Out of 11 crystals of the Cu3Au type, we look for one with a maximum zone-centre phonon frequency without LO shift of 219.1 cm⁻¹, within 5.0 cm⁻¹, and compute the maximum zone-centre phonon frequency without LO shift one candidate at a time with PBE in Quantum ESPRESSO 7.5.

From earlier calculations we already have the volume per atom of each candidate, and we put them in a table.

```
candidate,volume per atom (Å³)
YIn3,25.124
LaIn3,27.605
MnPt3,15.094
FeNi3,11.149
VPd3,14.813
AgMo3,15.946
FePd3,14.730
ZnAu3,17.125
FePt3,14.969
TaCo3,11.975
Cu3Pt,12.896
```

We lean on a trend from earlier results. In crystals of the Cu3Au type, the ones with a larger volume per atom mostly show a lower maximum zone-centre phonon frequency without LO shift, and that tells us where to look.

We begin with ZnAu3 and get 137.9 cm⁻¹.

The result is below the target, so we go for a smaller volume per atom. With FeNi3, at 11.149 Å³, we get 272.5 cm⁻¹.

The linear estimate from our last two results points to a volume per atom of about 13.520 Å³. We take Cu3Pt, nearest at 12.896 Å³, and get 225.4 cm⁻¹.

That is too high, so we pick a crystal with a larger volume per atom: FePd3, at 14.730 Å³, which gives 212.3 cm⁻¹.

Look at what the four runs give us. Together with the search rule, they say the crystal we want has a volume per atom between 12.896 Å³ and 14.730 Å³, with 219.1 cm⁻¹ as the aim. No candidate we have not tried yet lands in that range, so the search stops here. The nearest value belongs to Cu3Pt, at 225.4 cm⁻¹.